This section looks for the biaxial strain in the (100) plane that brings the density of SiSn3O8 (Cmmm) to 5.99 g/cm³ within 0.01 g/cm³. Each run is a PBE calculation in GPAW 26.7.0. Runs can only be done at the following settings: 0, +1, +2 and +3 %.

At 0 %, our first calculation gives 6.28 g/cm³. We know that stretching a crystal usually lowers its density. With the current value too high, that points towards +1 %, and the run there gives 6.18 g/cm³.

Fitting a straight line to the last two points gives about +2.9 %. The closest setting we can use is +3 %, with a result of 5.99 g/cm³. This is within the tolerance of the target, so the search stops here.